Which of the crystals that contain gallium has the wanted minimum direct gap

Out of 10 crystals that contain gallium, we want the one with a minimum direct gap of 3.27 eV, within 0.09 eV. Calculations use RPBE in Quantum ESPRESSO and treat one candidate at a time. Keep in mind that the geometries come from a PBE relaxation carried out beforehand.

The mean atomic mass is already known for every candidate and is listed below.

| candidate | mean atomic mass (u) |
|---|---|
| AlGa2InO6 (Cm) | 37.72 |
| Al3Ga2P5 (I-4m2) | 37.53 |
| Al3Ga5O12 (P1) | 31.08 |
| GaInBN3 (P3m1) | 39.56 |
| ScAlGa2O6 (Cm) | 30.74 |
| Al2GaInO6 (P-6m2) | 33.45 |
| Sc2GaInO6 (P-6m2) | 37.04 |
| Ga3InP4 (R3m) | 55.99 |
| GaInO3 (R32) | 46.51 |
| LuGaO3 (C2/m) | 58.54 |

Previous results for crystals that contain gallium indicate that the minimum direct gap is mostly smaller when the mean atomic mass is higher. That helps us choose among the candidates.

For Sc2GaInO6, the first crystal we calculate, the minimum direct gap is 2.58 eV.

The result is below target, so ScAlGa2O6, with a lower mean atomic mass of 30.74 u, is next. It gives 3.29 eV.

This is the crystal that meets the target of 3.27 eV, so the search is complete.